**Picking out one of the crystals of space group F-43m that contain bismuth with a given formation energy**

Among 11 crystals of space group F-43m that contain bismuth, which one has a formation energy of -0.31 eV/atom, within 0.02 eV/atom? We calculate the formation energy one candidate at a time with r2SCAN in GPAW.

Each candidate's mean atomic mass is already available, as listed here:

| candidate | mean atomic mass (u) |
|---|---|
| Au4PbBi | 200.7 |
| AuHg2Bi | 201.8 |
| CuAgPdBi | 121.7 |
| Cu6BiPS8 | 54.9 |
| KSrNbBiO6 | 52.5 |
| Ag2AuBi | 155.4 |
| InAuPdBi | 156.8 |
| In2AuBi | 158.9 |
| K2AuBi | 121.0 |
| Li2AgBi | 82.7 |
| Cu2AuBi | 133.3 |

What guides the choice is a trend in earlier results for crystals of space group F-43m that contain bismuth: where the mean atomic mass is higher, the formation energy is mostly higher too. We start with In2AuBi, and its formation energy comes out as 0.08 eV/atom. We're above the target, so we pick CuAgPdBi, whose mean atomic mass of 121.7 u is lower. That gives 0.08 eV/atom. The result is too high, so a crystal with a lower mean atomic mass comes next: Li2AgBi, with a mean atomic mass of 82.7 u. It gives -0.39 eV/atom. We're below the target, so we pick K2AuBi, whose mean atomic mass of 121.0 u is higher. That gives -0.31 eV/atom. With that result, close to -0.31 eV/atom, this crystal is the one the search was looking for.